### Matching a wanted elastic constant C12 among crystals of space group R-3m

Among 10 crystals of space group R-3m, we search for one with an elastic constant C12 of 12.6 GPa, within 3.0 GPa, calculating each candidate in turn with optB88-vdW in CP2K 2026.2. Each candidate's formation energy comes from earlier calculations and appears in the table below.

```
candidate  formation energy (eV/atom)
Sc2Te2Se                       −1.502
As2Te2Se                       −0.092
GeSnN2                          0.514
CsBiS2                         −0.945
LiAlS2                         −1.491
CsLaTe2                        −1.588
HfGeN2                         −0.867
KLaTe2                         −1.577
ZrGeN2                         −0.768
Bi2Te2Se                       −0.338
```

Among crystals of space group R-3m, a higher formation energy mostly goes with a higher elastic constant C12, according to earlier results. The search uses this to pick its next candidate. ZrGeN2 goes first, with an elastic constant C12 of 80.1 GPa. To bring the value down, we try CsLaTe2, with a formation energy of −1.588 eV/atom, which is lower. It returns 14.5 GPa. This crystal fits the target, and the search finishes after two runs.